Tuning the density of Co3Ni3Ru (R3m) by biaxial strain in the (0001) plane

Using the unnamed code with PBEsol, runs at several values of the biaxial strain in the (0001) plane are made until the density of Co3Ni3Ru (R3m) is within 0.02 g/cm³ of 9.55 g/cm³. Runs are available only at the following settings: 0, +0.75, +1.5 and +2.25 %.

The first calculation is done at +0.75 % and comes out at 9.74 g/cm³.
So far the result is too high. It is known that stretching a crystal usually lowers its density, which points the search toward +2.25 %. That run gives 9.54 g/cm³.
That is within the tolerance of the target, so the search ends after two runs in total.
By interpolation between the runs, 9.55 g/cm³ exactly corresponds to about +2.175 %.